**Density across crystals that contain silicon: search for a target value**

Among 8 crystals that contain silicon, we look for a density of 7.127 g/cm³, to within 0.300 g/cm³, running PBE in VASP for one candidate after another.

The table below lists the mean atomic mass of each candidate, which is already known.

```
candidate         mean atomic mass (u)
Si2Sb5Se (I-4m2)                  93.0
Si2N (Cmmm)                       23.4
SiS3 (Im-3m)                      31.1
LiSi2N2 (Pmmm)                    18.2
SiCl (rock salt)                  31.8
WSi2 (I4/mmm)                     80.0
Si3Sn4 (R32)                      79.9
Pt2IrSi4 (P-6m2)                  99.2
```

For crystals that contain silicon, a higher mean atomic mass has mostly gone with a higher density in earlier results. The choice is guided by that.

For LiSi2N2, the first candidate, the density is 1.658 g/cm³.

With the value too low, WSi2 is tried next for its higher mean atomic mass of 80.0 u. Result: 9.711 g/cm³.

Above target, so the search moves to a lower mean atomic mass: SiCl at 31.8 u gives 2.252 g/cm³.

Too low. Turning to a higher mean atomic mass, the next candidate is Si3Sn4 (79.9 u), which gives 4.282 g/cm³.

Between 79.9 u and 80.0 u is where the mean atomic mass of the wanted crystal should lie, judging by the results so far and the rule used for the search. No untried candidate lies in that range, so the search ends without a result. The closest value, 9.711 g/cm³, belongs to WSi2.